We want to find, among 13 films with (100) faces, one whose ionisation energy is 5.596 eV to within 0.100 eV. Each candidate is calculated in turn with HSEsol in VASP. The crystal structures used here had been relaxed beforehand with r2SCAN. Below is the band gap of every candidate as obtained in earlier calculations.

| candidate | crystal structure | film | band gap (eV) |
|---|---|---|---|
| AlIn2As3(100) | I-4m2 | 10.5 Å | 1.35 |
| MgZn3CdSe5(100) | Imm2 | 4.1 Å | 3.13 |
| Al4InSb4P(100) | I-4 | 14.4 Å | 0.89 |
| BeO(100) | P4_2/mnm | 11.5 Å | 7.20 |
| Ag2HgSiTe4(100) | I-42m | 6.3 Å | 1.64 |
| GaIn4As5(100) | I-4 | 14.2 Å | 1.30 |
| Hf2N2O(100) | C2/m | 17.7 Å | 2.99 |
| ScIn2N3(100) | Cmc2_1 | 16.0 Å | 2.16 |
| YSc2InN4(100) | I4/mmm | 4.6 Å | 2.14 |
| HfTiO4(100) | I-4m2 | 7.8 Å | 4.57 |
| MgSb2O6(100) | P4_2/mnm | 9.4 Å | 3.36 |
| SrBiIO2(100) | Cmcm | 8.8 Å | 1.90 |
| GaIn2SbAs2(100) | Imm2 | 8.6 Å | 1.57 |

To pick candidates, we rely on what earlier results for films with (100) faces show: those with a larger band gap mostly also have a higher ionisation energy.

1. The search begins with MgSb2O6(100), at 9.488 eV.
2. That is too high, so a crystal with a smaller band gap is next: Al4InSb4P(100), whose band gap is 0.89 eV. It gives 5.304 eV.
3. A linear estimate based on the last two results points to a band gap of about 1.06 eV. Among the candidates still open, GaIn4As5(100) (1.30 eV) is nearest, giving 5.010 eV.
4. With GaIn4As5(100) the value moved the wrong way, so factors other than the band gap must play a part. The search goes on. Because the result is too low, we choose SrBiIO2(100) next, whose band gap of 1.90 eV is larger. Its value is 6.294 eV.
5. Fitting a straight line through the two most recent results gives a band gap of about 1.57 eV, and the nearest remaining candidate, GaIn2SbAs2(100) at 1.57 eV, yields 5.306 eV.
6. Because the result is too low, we choose Ag2HgSiTe4(100) next, whose band gap of 1.64 eV is larger. Its value is 5.685 eV.

This crystal therefore fulfils the search, which ends after six runs.